## ZnS (wurtzite): biaxial strain in the (0001) plane for a specified Poisson's ratio

At which biaxial strain in the (0001) plane does ZnS (wurtzite) have a Poisson's ratio of 0.299, within 0.001? This is determined with PBEsol calculations in Quantum ESPRESSO 7.5. Only the following settings are available for runs: 0, +0.75, +1.5 and +2.25 %.

Run 1 is at 0 %: 0.313. The first run already used a setting at the end of the range, and its value came out too high. That leaves only the settings on one side of it, so the next run uses +0.75 %. It gives 0.305. From a straight line through the last two points, the target lies near +1.31 %. At +1.5 %, the nearest setting, the result is 0.299. The target is met within the tolerance, which ends the search.